### Target band gap among crystals that contain nitrogen

Among 13 crystals that contain nitrogen, the workflow seeks one with a band gap within 0.200 eV of 3.565 eV, calculating the band gap with HSE06+D3(BJ) in VASP for one candidate at a time. The structures were relaxed beforehand with PBEsol. Candidates and their known mean atomic mass:

```
candidate     structure  mean atomic mass (u)
Ge3N4            P6_3/m                    39
AlN           rock salt                    20
AlB2N3             P3m1                    15
SiGeN2O              Cm                    29
BN          zinc blende                    12
AgAu2N           P4/mmm                   129
B4As3N            P-43m                    35
B4AsN3            P-43m                    20
InN         zinc blende                    64
MgSiN2             P3m1                    20
AlIn2SbN2          P3m1                    68
AlIn4As3N2           C2                    74
Ga2InN3           P-3m1                    49
```

In earlier results on crystals that contain nitrogen, mean atomic masses and band gaps mostly move in opposite directions, a higher mean atomic mass going with a smaller band gap. The search relies on this. Starting with AgAu2N, the result is 0.626 eV. To raise the result, AlIn4As3N2 is tried, with a lower mean atomic mass of 74 u. It gives 0.295 eV. AlIn4As3N2 runs against the heuristic: its result lies further from the target. Other factors than mean atomic mass matter, so the search continues. Since the value is too low, the next candidate is SiGeN2O, whose mean atomic mass is lower (29 u). Result: 5.214 eV. This is too high, so the next candidate has a higher mean atomic mass: Ga2InN3, with 49 u. It gives 1.710 eV. The linear estimate from the last two results is a mean atomic mass of about 38 u. The closest candidate left is Ge3N4, at 39 u, which gives 3.515 eV. This is the crystal being looked for. The search ends after five runs.